We want to find the pressure that brings the mean nearest-neighbour distance of La2LuAl3O9 (Cmmm) to 2.019 Å, give or take 0.001 Å, using PBE in VASP 6.6.1. Runs can be done at 0, 2.5, 5 and 7.5 GPa, but not at any setting in between or beyond.

The first run, at 7.5 GPa, gives 2.004 Å. The value we have is too low, and we know that pressure usually brings the atoms closer together. That points us to 5 GPa. This run gives 2.011 Å. A linear estimate from the last two runs points to about 2.1 GPa. We use 2.5 GPa, the nearest setting we can run, and obtain 2.018 Å. That meets the target of 2.019 Å. The search is complete after three runs.